This experiment determines, with Vashishta in LAMMPS, the biaxial strain in the (0001) plane at which SiC (wurtzite) has a strain normal to the plane within 0.1 % of -1.2 %. Calculations can be carried out at the following settings only: -1.5, -0.75, +0.75 and +1.5 %.

First setting: +0.75 %. Result: -0.6 %.

The current result is too high. It is known that a crystal that is stretched in a plane usually gets thinner across it, so the search moves to +1.5 %, where the value is -1.2 %.

The result agrees with the target of -1.2 % to within the tolerance, so the search is complete after two runs.